### Selecting one of the crystals that contain indium by its band gap

We search 11 crystals that contain indium for a band gap of 2.934 eV, within 0.100 eV. Each candidate is calculated in turn with PBE0 in the unnamed plane-wave code. The geometries used here come from a prior PBEsol relaxation.

The mean atomic mass of each candidate is already known. It is listed below.

```
candidate          mean atomic mass (u)
AlIn2B3N6 (P31m)                   31.1
MgGaInO4 (R3m)                     39.0
AlIn6As7 (I-4m2)                   88.6
AlGaIn4As6 (P3m1)                  83.8
Sc3GaIn2N6 (C2/m)                  43.2
AlIn4Sb2P3 (R3m)                   82.3
InSe (Pnnm)                        96.9
InGaZnO4 (Imma)                    44.8
GaIn6P7 (R3m)                      69.7
AlGaInP3 (C222)                    50.7
AlGaIn4N6 (P3m1)                   53.3
```

The choice is guided by earlier results for crystals that contain indium. In these, the band gap is mostly smaller where the mean atomic mass is higher.

The search begins with Sc3GaIn2N6. The calculated band gap is 3.750 eV.

This is too high. A crystal with a higher mean atomic mass is next: AlGaIn4N6, with 53.3 u. It gives 1.790 eV.

Drawing a straight line through the last two results gives a mean atomic mass near 47.4 u. Next is InGaZnO4, with 44.8 u. It gives 4.052 eV.

A straight line through the last two results puts the target at a mean atomic mass of about 49.0 u. Of those left, AlGaInP3 is nearest, with 50.7 u. It gives 2.892 eV.

The result for AlGaInP3, 2.892 eV, lies within tolerance of the target. The search ends here.